**Searching among crystals of space group R-3 that contain oxygen for a crystal with a chosen band gap**

Calculations at the optB88-vdW level in VASP are used here to find, one by one, which of 13 crystals of space group R-3 that contain oxygen has a band gap of 4.20 eV, within 0.10 eV. Relaxation of the structures had been done with PBEsol before this step.

Below, each candidate is listed with its known mean atomic mass.

| candidate | mean atomic mass (u) |
|---|---|
| CaSnO3 | 41.4 |
| Ga2O3 | 37.5 |
| ScGaO3 | 32.5 |
| HfCdB2O6 | 40.9 |
| MgSnO3 | 38.2 |
| Li8ZrO6 | 16.2 |
| ZnSnO3 | 46.4 |
| Al3GaO6 | 24.7 |
| Li2TaNbO6 | 38.4 |
| BaZrB2O6 | 34.6 |
| CdSnO3 | 55.8 |
| ScGa3O6 | 35.0 |
| Sc2O3 | 27.6 |

Guiding the choice is a rule from earlier results for crystals of space group R-3 that contain oxygen: as mean atomic mass rises, band gap mostly falls.

1. The search begins with Li2TaNbO6, which gives 2.90 eV.
2. Since the result is too low, Sc2O3 is chosen next for its lower mean atomic mass of 27.6 u, and it gives 4.16 eV.

With this result the crystal that was looked for has been found.